The task: find the strain along [0001] under uniaxial stress at which Se (P3_221) has a minimum direct gap of 0.354 eV, to within 0.020 eV. Each run is a PBE+D3(BJ) calculation in GPAW. The choice is limited to -2, -1, 0, +1 and +2 %, the only settings at which runs can be made.

The search begins at 0 %, which gives 0.476 eV. We are too high, and a single run says nothing about the direction. So we also run at -1 %, which gives 0.597 eV. A linear estimate from the last two runs points to about +1.0 %, so we run at +1 %, the closest setting, and get 0.352 eV. That is close enough to 0.354 eV, so we stop.

Here are all the runs from this text, in the order they were carried out.

\begin{tabular}{lr}
\hline
strain (\%) & minimum direct gap (eV) \\
\hline
0 & 0.476 \\
-1 & 0.597 \\
1 & 0.352 \\
\hline
\end{tabular}